The band gap of crystals that contain tin: locating a target value

Exercise: which of 11 crystals that contain tin has a band gap of 1.96 eV, within 0.20 eV? The band gap is calculated with HSE06 in VASP 6.6.1, one candidate at a time. Before these calculations, the structures had been relaxed with PBEsol. The table lists the known mean atomic mass of each candidate.

```
candidate    structure  mean atomic mass (u)
BaSrHfSnO6       F-43m                    62
CdAg2SnSe4       I-42m                    95
Si3GeSn2Sb8         Pm                    98
SiGeSn2           P3m1                    85
GeSnTe2           C2/m                   112
SiSnC2          P6_3mc                    43
Ti2GeSnO8          R3m                    35
SrTiSnPbO6        Pmmm                    56
Ba2SnS3          P-3m1                    82
Sn4PbSe5        I4/mmm                   108
Si2GeSn          P-4m2                    62
```

What do earlier results tell us? For crystals that contain tin, the band gap is mostly smaller when the mean atomic mass is higher. We pick candidates with this in mind. We start with GeSnTe2. The result is 0.24 eV. The value falls short of the target. Next is CdAg2SnSe4, with a lower mean atomic mass, namely 95 u. The calculation gives 0.67 eV. The last two results define a straight line. On it, the target falls at a mean atomic mass of about 44 u. SiSnC2 comes closest, with 43 u, and gives 1.95 eV. This crystal is the one we were looking for.